### Searching crystals with the half-Heusler structure that contain oxygen for a target volume per atom

This entry identifies which of 13 crystals with the half-Heusler structure that contain oxygen has a volume per atom of 18.6 Å³, within 0.3 Å³. It calculates the volume per atom for one candidate at a time with SevenNet-0 in SevenNet 0.13.0. The table below gives the known mean atomic mass for all candidates.

| candidate | mean atomic mass (u) |
|---|---|
| NaAgO | 49.0 |
| NaInO | 51.3 |
| NaCuO | 34.2 |
| NaLiO | 15.3 |
| MoSO | 48.0 |
| LiAgO | 43.6 |
| CuAgO | 62.5 |
| KAgO | 54.3 |
| CeTeO | 94.6 |
| InAgO | 79.6 |
| AgAuO | 106.9 |
| AgHgO | 108.2 |
| CeSeO | 78.4 |

Among crystals with the half-Heusler structure that contain oxygen, a higher mean atomic mass mostly goes with a larger volume per atom, according to earlier results. The search uses this to choose candidates.

The first result, for KAgO, is 19.4 Å³.

Too high. A candidate with a lower mean atomic mass follows, namely MoSO at 48.0 u, and yields 13.3 Å³.

By a linear estimate, the target corresponds to a mean atomic mass of about 53.5 u. Of the candidates left, NaInO with 51.3 u comes closest and returns 19.1 Å³.

That is too high, so the next candidate has a lower mean atomic mass: NaAgO, with a mean atomic mass of 49.0 u. It gives 15.5 Å³.

The search ends without a match. The results so far and the rule that guides the search place the wanted crystal at a mean atomic mass between 49.0 u and 51.3 u, but no untried candidate falls in that range. The closest result belongs to NaInO, at 19.1 Å³.